# Crystals that contain magnesium: search for a set bulk modulus

The aim was to find which of 11 crystals that contain magnesium had a bulk modulus of 65.4 GPa, within 4.0 GPa. The bulk modulus was calculated with PBEsol in the unnamed code, one candidate at a time. Values of the mean nearest-neighbour distance, taken from earlier calculations, were available for all candidates and are listed below.

<table>
<tr><th>candidate</th><th>mean nearest-neighbour distance (Å)</th></tr>
<tr><td>Mg3GaN (Pm-3m)</td><td>2.307</td></tr>
<tr><td>MgZnGaAgS4 (I-4)</td><td>2.336</td></tr>
<tr><td>MgGa2SnN4 (Pm)</td><td>1.964</td></tr>
<tr><td>MgHg4S5 (I-4m2)</td><td>2.515</td></tr>
<tr><td>Mg2Ge2AsP3 (C2)</td><td>2.392</td></tr>
<tr><td>Mg5Te4S (I-4m2)</td><td>2.694</td></tr>
<tr><td>Mg2ZnCdSe4 (P3m1)</td><td>2.530</td></tr>
<tr><td>BaMgSi3 (I-4m2)</td><td>2.779</td></tr>
<tr><td>MgCr4CdSe8 (F-43m)</td><td>2.523</td></tr>
<tr><td>MgCr2O4 (I4_1/amd)</td><td>1.965</td></tr>
<tr><td>MgInNi2 (Heusler)</td><td>2.640</td></tr>
</table>

For crystals that contain magnesium, earlier results showed that the bulk modulus was mostly lower where the mean nearest-neighbour distance was larger. The search made use of this.

1. First, Mg2ZnCdSe4 was calculated, giving 51.6 GPa.
2. A result that low called for a smaller mean nearest-neighbour distance. The next candidate, Mg2Ge2AsP3, with a mean nearest-neighbour distance of 2.392 Å, gave 65.2 GPa.

The result matched the target of 65.4 GPa within the tolerance, so this crystal was the one sought.